At which number of layers does the band gap of In2SeS (P3m1) come to 0.84 eV, within 0.04 eV? This is determined with PBE+D3(BJ) in VASP 6.6.1. The accessible settings are limited to 1, 2, 3 and 4 layers.

At 2 layers, the first run yields 1.22 eV.

Too high, but with one run the direction is unknown. A second run at 1 layer gives 1.72 eV.

The last step went the wrong way, so the next run is at 3 layers, on the other side. It gives 0.94 eV.

Since the last step fell short, the run at 4 layers, further in the same direction, follows and gives 0.83 eV.

The target of 0.84 eV is thus met within tolerance, after four runs.